At what strain along [100] under uniaxial stress does Sn2SeS3 (Imm2) attain a minimum direct gap of 1.60 eV, to within 0.02 eV? Calculations with HSE06@PBE in GPAW are used to answer this. The calculations were performed on structures that had been relaxed with r2SCAN beforehand. Calculations are available only at the following settings: -2.4, -1.2, 0, +1.2 and +2.4 %.

The initial setting is 0 %. This gives 1.46 eV.

This is below the target, and a single run does not show in which direction to move. A second run is therefore made at -2.4 %, giving 1.22 eV.

A straight line through the last two results reaches the target at about +1.4 %. The nearest available setting, +1.2 %, gives 1.57 eV.

The direction of the last step was correct, but its size was insufficient. At +2.4 %, further along, the result is 1.61 eV.

The target of 1.60 eV is thereby met within the tolerance, and the search stops here.

Exactly 1.60 eV would, by interpolation between the runs, correspond to a setting of about +2.10 %.